## Finding a given work function among films that contain tantalum

Which of 15 films that contain tantalum has a work function of 4.808 eV, within 0.040 eV? The work function is calculated with PBE in GPAW, one candidate at a time. The mean nearest-neighbour distance of every candidate has been calculated before. These values appear in the table.

| candidate | crystal structure | film | mean nearest-neighbour distance (Å) |
|---|---|---|---|
| Ta2WMoSi8(010) | Cmm2 | 8.0 Å | 2.55 |
| ZrTa2C3(001) | Immm | 19.3 Å | 2.23 |
| TiTaSi2Ge2(100) | C2 | 8.6 Å | 2.61 |
| TaMo(010) | Cmmm | 9.3 Å | 2.74 |
| TaTe4(100) | P4/mcc | 13.2 Å | 2.90 |
| TiTaO4(100) | I-4m2 | 3.9 Å | 1.91 |
| ScTaC2(11-20) | R-3m | 9.6 Å | 2.14 |
| TaAlCoRu(110) | P4mm | 4.4 Å | 2.49 |
| ZrTa4C5(010) | Immm | 4.5 Å | 2.17 |
| TiTaB2(10-10) | R-3m | 4.7 Å | 2.20 |
| TaNbAsP(010) | Imm2 | 8.5 Å | 2.53 |
| ZrTaB2(10-10) | R-3m | 3.9 Å | 2.18 |
| Ta3Nb(010) | Cmmm | 4.7 Å | 2.71 |
| Ta2Ga3(100) | P4/m | 22.4 Å | 2.69 |
| Hf5Ta2Nb3C10(11-20) | – | 8 Å, Ta at the surface | 2.18 |

Among films that contain tantalum, those with a larger mean nearest-neighbour distance mostly have a larger work function. We use this trend to choose the next candidate.

Ta3Nb(010) is calculated first and gives 4.529 eV.

This is too low. The next candidate should have a larger mean nearest-neighbour distance. TaTe4(100), at 2.90 Å, gives 4.832 eV.

This crystal meets the target. No further candidates are needed.